## Setting pressure to reach a given maximum atomic spin moment in LaMnSbO (P4/nmm)

The pressure giving LaMnSbO (P4/nmm) a maximum atomic spin moment of 3.939 μB (within 0.007 μB) is sought. Each run uses r2SCAN+rVV10 in the unnamed plane-wave code. Input structures: relaxed with r2SCAN. Runs are available only at 0, 2, 4 and 6 GPa.

First run at 0 GPa gives 4.071 μB. Result of the first run is above the target. That run already sat at the limit of the range, so the search can only move one way. 2 GPa gives 4.024 μB. From a linear fit to the last two runs, target near 5.6 GPa. Closest setting 6 GPa gives 3.934 μB. This is within the tolerance around the target of 3.939 μB, so the search ends here after three runs.